Calculations with PBEsol in VASP are used to determine the biaxial strain in the (100) plane at which SrHfBi2Sb2 (Aem2) has a mean nearest-neighbour distance of 3.034 Å, to within 0.002 Å. Calculations are available only at the following settings: -1.5, 0, +1.5 and +3 %.

At 0 %, the initial run returns 3.041 Å.

The current value is too high, and the physics offers a clear guide here: stretching a crystal usually moves its atoms apart. Following this, the search turns to -1.5 %, where the value is 3.029 Å.

The search ends without a suitable setting. The target, 3.034 Å, falls between the results for -1.5 % and 0 %, two adjacent settings, and neither lies within the tolerance. The nearer result is that of -1.5 %, at 3.029 Å. Interpolating linearly between them suggests the target would be reached near -0.9 %.